Which biaxial strain in the (0001) plane gives AlBPN (P-6m2) the volume per atom we want?

Using PET-OMat-S+D3(BJ) in UPET, I look for the biaxial strain in the (0001) plane at which the volume per atom of AlBPN (P-6m2) equals 14.322 Å³, within 0.060 Å³. Runs are available at -2, -1, 0, +1 and +2 % and at no other setting.

I start at 0 % and get 14.044 Å³.

The value so far is too low. Since stretching a crystal usually gives it more volume, I know which side to search on, and I try +2 % next. It gives 14.737 Å³.

By a straight line through the two most recent points, the target lies at about +0.8 %. At +1 %, the closest setting I can use, I get 14.358 Å³.

This is within the tolerance of the target, so I stop here after three runs.